Our aim is a volume per atom of 17.050 Å³ for TaNbAs2 (Imm2), within 0.040 Å³, by choosing the biaxial strain in the (001) plane. We find the right setting through r2SCAN calculations done with VASP. For this question, results are available only for -2.4, -1.2, 0, +1.2 and +2.4 %.

A first run at 0 % gives a value of 17.482 Å³.

The result is too high. Physics helps with the next choice here: stretching a crystal usually gives it more volume. Following this, we move to −2.4 %, which gives 17.072 Å³.

This is within the tolerance, so the search ends here.